**Searching among crystals that contain silicon for a given minimum direct gap**

In this exercise, the minimum direct gap of 8 crystals that contain silicon is calculated candidate by candidate with SCAN in GPAW, until one is found at 0.936 eV within 0.100 eV. It should be mentioned that the crystal structures had been relaxed with r2SCAN before these values were calculated. The known values of the mean atomic mass for the candidates are given in the following table.

```
candidate	mean atomic mass (u)
Si2GeSn (P-4m2)	61.88
SiGe3 (P-6m2)	61.49
Si5Ge3 (Cmm2)	44.79
YTaSiGeO8 (I-4m2)	41.55
InSiCN (P3m1)	42.23
BaSiF6 (R-3m)	34.93
Si5Sn (P3m1)	43.19
SiSn (P3m1)	73.40
```

The choice is guided by a tendency seen in earlier results for crystals that contain silicon: a higher mean atomic mass mostly goes with a smaller minimum direct gap.

The search starts at SiGe3, whose calculated minimum direct gap is 0.318 eV. As the result is too low, we proceed to Si5Ge3, whose mean atomic mass of 44.79 u is lower. The calculation gives 0.602 eV. The result falls short of the target. We therefore turn to Si5Sn, whose mean atomic mass is lower at 43.19 u, and obtain 0.715 eV. This is too low, so a crystal with a lower mean atomic mass is taken next: InSiCN, with a mean atomic mass of 42.23 u. It gives 1.853 eV. The closest result of the search was 0.715 eV, obtained for Si5Sn. It does not complete the exercise, however. The rule applied throughout, combined with the results so far, confines the wanted mean atomic mass to the interval from 42.23 u to 43.19 u, and no untried candidate has a value there. After four runs, the search is ended without a crystal being found.